Among 11 crystals of space group P-3m1 that contain carbon, a crystal with an effective electron mass of 0.20 mₑ, within 0.02 mₑ, is sought. Candidates are calculated one after the other with PBEsol in VASP.

Earlier calculations provide the minimum direct gap of every candidate, as shown below.

```json
[
  {"candidate": "Rb2PtC2", "minimum direct gap (eV)": 1.048},
  {"candidate": "Ti2CN4", "minimum direct gap (eV)": 1.379},
  {"candidate": "Sc3C2Br", "minimum direct gap (eV)": 0.451},
  {"candidate": "Zr2CN4", "minimum direct gap (eV)": 2.235},
  {"candidate": "SrAl2C2", "minimum direct gap (eV)": 1.294},
  {"candidate": "Sc3C2F", "minimum direct gap (eV)": 0.335},
  {"candidate": "Na4PdPtC4", "minimum direct gap (eV)": 0.533},
  {"candidate": "K2PtC2", "minimum direct gap (eV)": 0.900},
  {"candidate": "BeAl2C2", "minimum direct gap (eV)": 2.902},
  {"candidate": "K4PdPtC4", "minimum direct gap (eV)": 1.137},
  {"candidate": "Na2PdC2", "minimum direct gap (eV)": 0.785}
]
```

Earlier results for crystals of space group P-3m1 that contain carbon show that those with a larger minimum direct gap mostly have a larger effective electron mass. This trend is used to guide the choice of candidates.

1. A first calculation was made for K2PtC2, giving 0.24 mₑ.
2. Since the result was too high, Na2PdC2 was chosen next for its smaller minimum direct gap of 0.785 eV. A value of 0.21 mₑ was obtained.

The result matches the target, 0.20 mₑ, and this crystal is accepted. The search is completed after two runs.